Finding a crystal with a given minimum direct gap among crystals of space group Amm2 that contain oxygen

Using r2SCAN in VASP, we look through 10 crystals of space group Amm2 that contain oxygen one by one for a minimum direct gap of 3.20 eV, within 0.07 eV. Earlier calculations give the following formation energies for the candidates.

```
candidate    formation energy (eV/atom)
Ca8Bi3PO2                       -1.7704
Sr3ZrHfTiO9                     -3.5971
Ba2ScTaO6                       -3.4752
Ca8Bi3AsO2                      -1.7890
Sr2NbBiO6                       -2.6093
Nb6PbO16                        -2.8209
Zr2HfGeO8                       -3.1907
Ca8Bi3SbO2                      -1.7700
Ba2ScNbO6                       -3.4203
BaTi2SnO6                       -2.9602
```

Previous results for crystals of space group Amm2 that contain oxygen point to a trend: a higher formation energy mostly comes with a smaller minimum direct gap. The search follows this trend.

1. For Nb6PbO16, the first candidate, the calculated minimum direct gap is 2.72 eV.
2. The result is too low. Choosing a lower formation energy, we take Zr2HfGeO8, whose formation energy is -3.1907 eV/atom, and get 3.23 eV.

The target is reached with Zr2HfGeO8, at 3.23 eV. The search took two runs.